# Locating the biaxial strain in the (0001) plane at which FeCO3 (R-3c) attains a prescribed volume per atom

For FeCO3 (R-3c), the aim is to find the biaxial strain in the (0001) plane at which the volume per atom comes to 9.846 Å³ within 0.010 Å³. Calculations with PBE, carried out in SIESTA 5.4.2, settle the matter. At our disposal are runs at the settings -1.6, -0.8, 0, +0.8 and +1.6 % and at no others, and it is within this set that the answer has to be found.

We begin at 0 %, where the calculation gives 9.798 Å³. It is known that stretching a crystal usually gives it more volume. With the current value too low, this fixes the side on which the search must continue, and the run with +1.6 % returned 9.941 Å³. Taking the last two results as lying on a straight line gives an estimate of about +0.54 % for the target. The closest setting available is +0.8 %, where the calculation gives 9.873 Å³. Although the results for 0 % and +0.8 %, which are neighbours among the available settings, bracket 9.846 Å³, neither falls within the tolerance, and the search closes without success. The closer result belongs to +0.8 %, at 9.873 Å³, and a linear interpolation places the target at roughly +0.51 %.

All of these calculations are gathered in the table that follows, in the order in which they were performed.

```
strain (%)  volume per atom (Å³)
0                          9.798
1.6                        9.941
0.8                        9.873
```